Which biaxial strain in the (0001) plane gives Mo2TeSe2S (P3m1) a density of 6.720 g/cm³? A deviation of up to 0.008 g/cm³ is accepted. The density is calculated with rev-vdW-DF2 in VASP 6.6.1. Only 0, +0.5, +1 and +1.5 % are open to calculation.

The first run, at 0 %, gives 6.766 g/cm³.

The result is too high, and stretching a crystal usually lowers its density. So +0.5 % is the next setting. It yields 6.714 g/cm³. That is within the tolerance, so no further run is needed. Total: two runs.